Using the unnamed code with PBEsol, a series of runs is made to locate the pressure at which the density of Ti2MnFeO6 (R3) matches 5.008 g/cm³ to within 0.006 g/cm³. Only the settings 0, 1.5, 3 and 4.5 GPa are available for these runs.

Run one is made at 0 GPa and gives 4.961 g/cm³. The value so far is too low. Since pressure raises the density, the next setting lies on the side this indicates, and 1.5 GPa gives 5.004 g/cm³. This falls within tolerance, so the search is complete after two runs.